At what biaxial strain in the (001) plane does the volume per atom of NiSi (Pnma) come to 11.838 Å³, within 0.010 Å³? To find out, calculations were run with PET-MAD-S 1.6 in UPET. Calculations are available only at the settings -1, 0, +1 and +2 %.

A first calculation at +1 % gives a value of 12.026 Å³.

The value so far is too high. Since stretching a crystal usually gives it more volume, the next run used -1 %, which gave 11.839 Å³. Since this value is within the tolerance of the target value, no further runs are needed.